# Matching the volume per atom of SrTiO3 (cubic perovskite) to a goal through the strain along [111] under uniaxial stress

We want to find the strain along [111] under uniaxial stress at which SrTiO3 (cubic perovskite) has a volume per atom of 11.850 Å³, give or take 0.004 Å³. To find it, we run PBEsol calculations in VASP. The available settings are limited to 0, +0.5, +1 and +1.5 %.

We start at +0.5 % and get 11.883 Å³.

Our current value is too high, and stretching a crystal usually gives it more volume. The search therefore moves to 0 %, which gives 11.853 Å³.

The result is close enough to the target, so we are done after two runs.